Among 11 crystals that contain gallium, the aim was a minimum direct gap of 1.59 eV to within 0.06 eV. Each candidate was calculated in turn with PBE+D3(BJ) in VASP. Structural relaxation had been done separately, with r2SCAN.

The table gives the mean atomic mass of each candidate, known in advance.

\begin{tabular}{lrr}
\hline
candidate & structure & mean atomic mass (u) \\
\hline
AlGaInAs3 & P3m1 & 73 \\
Ga3AsP2 & P3m1 & 58 \\
Ga2HgSe4 & I-4 & 94 \\
AlGa4As5 & Imm2 & 68 \\
AlGa2Sb2As & Imm2 & 81 \\
KGaSe2 & I-42d & 67 \\
GaAs & wurtzite & 72 \\
Al4GaP5 & Imm2 & 33 \\
Al4GaSb5 & R3m & 79 \\
MgGa2O4 & Imma & 33 \\
AlGa2As3 & Imm2 & 65 \\
\hline
\end{tabular}

In earlier results for crystals that contain gallium, the minimum direct gap was mostly smaller when the mean atomic mass was higher. The candidates were chosen with this in mind. The search began with AlGa4As5, at 0.75 eV. Too low: the next choice was Ga3AsP2, whose mean atomic mass was lower at 58 u. The result was 1.21 eV. The value fell short of the target, so we moved to a lower mean atomic mass and took Al4GaP5 (33 u), which gave 1.63 eV. This was the crystal being looked for, and the search ended there.